# Searching crystals of space group I4mm for a given density of states near the Fermi level

This entry searches 12 crystals of space group I4mm for one with a density of states near the Fermi level of 1.07 states/eV per atom, within 0.03 states/eV per atom. Each candidate is calculated in turn with AM05 in VASP 6.6.1. All calculations start from structures that had already been relaxed with PBEsol. Below is the mean atomic mass of each candidate, known beforehand.

```
candidate  mean atomic mass (u)
Fe2CoNi2                  57.60
VCrN2                     32.74
ZrTi3CrN5                 35.69
Fe4Ni3                    57.07
HfTi3CrN5                 44.41
HfNbPb2O6                 78.18
CoNi2Mo2                  73.64
TiVCd                     70.41
Ti3CrMoN5                 36.16
ScVCd                     69.44
LuVCd                    112.77
SrZnOsO4                  58.18
```

The choice here is guided by earlier results for crystals of space group I4mm, where a higher mean atomic mass has mostly come with a higher density of states near the Fermi level.

Starting with Fe2CoNi2, the calculation gives 0.97 states/eV per atom. Too low. Moving to a higher mean atomic mass, the next choice is ScVCd (69.44 u), which yields 0.77 states/eV per atom. The result for ScVCd moved away from the target, against the rule of thumb, so the mean atomic mass is not all that counts. The search goes on. To bring the value up, a crystal with a higher mean atomic mass is needed. HfNbPb2O6, with a mean atomic mass of 78.18 u, gives 0.40 states/eV per atom. Against the rule of thumb, HfNbPb2O6 ends up further from the target. Clearly the mean atomic mass is not the only thing that matters here, so the search continues. Since the result is below the target, a crystal with a higher mean atomic mass comes next. LuVCd, at 112.77 u, gives 1.04 states/eV per atom. That is close enough to 1.07 states/eV per atom, which makes this the crystal the search was after.